Exercise: which of 14 crystals that contain gallium has an effective hole mass of 3.45 mₑ, within 0.10 mₑ? The effective hole mass is calculated with PBEsol in VASP 6.6.1, one candidate at a time. The table lists the minimum direct gap for each candidate. These values come from earlier calculations.

| candidate | structure | minimum direct gap (eV) |
|---|---|---|
| Ga7As3P4 | Cm | 1.2 |
| AlGa4In2P7 | Imm2 | 1.2 |
| Y2AlGaN4 | Cm | 1.4 |
| Sc3GaInN5 | Cm | 1.4 |
| Sc4Al3GaN8 | Pm | 0.6 |
| Al2GaBP4 | Pmm2 | 0.7 |
| Sc2AlGaS6 | R3 | 1.8 |
| Ga5SbAs3P | Cm | 0.3 |
| Ga4SiO8 | C2/m | 2.6 |
| Al5GaAs6 | Cm | 1.4 |
| Al5GaSb2P4 | Cm | 0.6 |
| Ga5SbP4 | I-4m2 | 0.7 |
| AlGaIn2P4 | Pm | 1.1 |
| LiGa2AgS4 | I-42m | 1.5 |

Among crystals that contain gallium, a larger minimum direct gap mostly goes with a larger effective hole mass. This is known from earlier results, and it guides our choice.

First we calculate Y2AlGaN4. This gives 3.25 mₑ.

This is too low. So we pick a crystal with a larger minimum direct gap: LiGa2AgS4, with 1.5 eV. It gives 0.83 mₑ.

The value for LiGa2AgS4 went away from the target. The minimum direct gap is clearly not the only factor. The search continues. We are too low. A crystal with a larger minimum direct gap should help. Ga4SiO8 has 2.6 eV and gives 3.38 mₑ.

This matches the target of 3.45 mₑ, so this crystal is the answer.